The task is to find the strain along [010] under uniaxial stress at which the maximum zone-centre phonon frequency without LO shift of RuAs2 (Pnnm) reaches 309.5 cm⁻¹, within 0.7 cm⁻¹. r2SCAN calculations in the unnamed code provide the answer. The available runs cover -1.5, -0.75, 0, +0.75 and +1.5 % and no settings in between.

Starting at 0 %, the result is 302.6 cm⁻¹. That lies below the target. One run cannot show which way to move, so the next run goes to -1.5 % and gives 309.6 cm⁻¹. That meets the target of 309.5 cm⁻¹ within the tolerance, and the search stops.